### Crystals of space group I4/mmm: search for a given elastic constant C44

Among 10 crystals of space group I4/mmm, we looked for an elastic constant C44 of 47 GPa to within 4 GPa, calculating one candidate at a time with PBEsol in SIESTA. The volume per atom of each candidate was already known from earlier calculations and is listed below.

```
candidate  volume per atom (Å³)
Na4LiBr5                  25.06
Sr2SiO4                   11.97
K2Na3Cl5                  25.87
TiAl3                     15.61
K2MgH4                    15.46
WSi2                      13.42
Na4LiH5                   12.77
Si                        21.49
La2P                      26.66
V2Se5                     33.65
```

Earlier results had shown that, for crystals of space group I4/mmm, the volume per atom and elastic constant C44 mostly move in opposite directions, a larger volume per atom going with a lower elastic constant C44. This informed the choice.

First calculated was V2Se5, with an elastic constant C44 of 8 GPa. The result fell short of the target, so we went to La2P, whose volume per atom of 26.66 Å³ is smaller. It gave 28 GPa. A linear estimate gave about 20.02 Å³ for the volume per atom. The closest candidate left was Si, with 21.49 Å³, and it came out at 48 GPa. The result was within the tolerance, and the search ended with this crystal.